# The biaxial strain in the (010) plane required for a target volume per atom of KLiTa2O6 (C2)

At which biaxial strain in the (010) plane does the volume per atom of KLiTa2O6 (C2) reach 13.57 Å³, within 0.03 Å³? PBEsol calculations in VASP 6.6.1 answer this. Calculations are available only at the following settings: -1, 0, +1 and +2 %.

The search begins at 0 %, with a result of 13.77 Å³. The result is too high, and because stretching a crystal usually gives it more volume, the next setting is -1 %. It yields 13.59 Å³. The result meets the target of 13.57 Å³ within the tolerance, so no further run is needed. The search took two runs.